Determination of the biaxial strain in the (001) plane at which Li3Ag (Fm-3m) attains a prescribed mean nearest-neighbour distance

For Li3Ag (Fm-3m), the biaxial strain in the (001) plane is sought at which the mean nearest-neighbour distance amounts to 2.8017 Å, with a tolerance of 0.0006 Å. Calculations with BLYP in SIESTA 5.4.2 serve to find it. The settings open to calculation are restricted to 0, +0.8, +1.6 and +2.4 %.

The first run, at +2.4 %, gives 2.8138 Å. The value obtained so far is too high. Since stretching a crystal usually moves its atoms apart, the next run is made at +1.6 %, which gives 2.8104 Å. A linear estimate from the last two runs places the target at about -0.45 %. The run is therefore made at 0 %, the nearest available setting, and yields 2.8013 Å. Since this falls within the tolerance, the search is complete, three runs having been made.